**Searching among crystals of four elements for a chosen effective electron mass**

Which of 12 crystals of four elements reaches an effective electron mass of 0.162 mₑ, within 0.020 mₑ? We compute candidates one by one using PBEsol in SIESTA.

Below, the table gives each candidate with its band gap from earlier calculations.

```
candidate      structure  band gap (eV)
Mg2GaAgS4         Pmn2_1          2.177
In2CdSeS3             P1          1.243
LiZnAgS2           I-4m2          0.519
BaSr2Sn3O9        P4/mmm          0.841
MgAl4CdO8          F-43m          3.526
Mg2Zn3Te3Se2         R3m          0.767
La2ScAlO6           I4/m          3.460
SiGeSnN4      I2_12_12_1          1.676
K2Ca2SbAs           P4mm          1.513
Sr2HfTiO6           Pmm2          2.489
Zn4PTe2Br           Pmm2          0.834
K3TaNb2O9             Cm          1.804
```

Earlier results for crystals of four elements show that those with a larger band gap mostly have a larger effective electron mass. This guides the choice of candidates.

First candidate: Zn4PTe2Br. Its effective electron mass comes out at 0.113 mₑ.

That is too low, so we move to a crystal with a larger band gap: BaSr2Sn3O9, at 0.841 eV. It gives 0.163 mₑ.

The result meets the target of 0.162 mₑ, so this crystal is the answer.